Goal: among 13 crystals of space group I4/mmm, find one with a mean nearest-neighbour distance of 2.72 Å (tolerance 0.02 Å). Each candidate is calculated separately in VASP at the PBE+D3(BJ) level. Candidates with their known mean atomic mass:

| candidate | mean atomic mass (u) |
|---|---|
| CaSi2 | 32 |
| Cs2Na2Br2O | 70 |
| Sn | 119 |
| AlAu2 | 140 |
| BaS2 | 67 |
| Ga2Cd3Cl2O5 | 52 |
| Au5HI4 | 149 |
| Zr2CS2 | 52 |
| AlPd4RuI2 | 101 |
| Ce2TeO2 | 88 |
| SnCl4 | 52 |
| MgN2 | 17 |
| Na2Tl2Br2O | 90 |

For crystals of space group I4/mmm, earlier results link a higher mean atomic mass with a larger mean nearest-neighbour distance in most cases. Candidates are picked with this in mind. Beginning with Zr2CS2 gives 2.39 Å. To bring the value up, Ce2TeO2 is chosen (mean atomic mass 88 u, higher). Result: 2.56 Å. The last two results, joined by a straight line, point to a mean atomic mass of about 122 u. Taking Sn, at 119 u, gives 3.27 Å. By a straight-line estimate the target lies at a mean atomic mass of about 95 u. Next is Na2Tl2Br2O (90 u), the closest left: 2.50 Å. On a linear estimate, the required mean atomic mass is about 98 u. The nearest remaining crystal, AlPd4RuI2 with 101 u, gives 2.71 Å. Match found. The search ends with this crystal.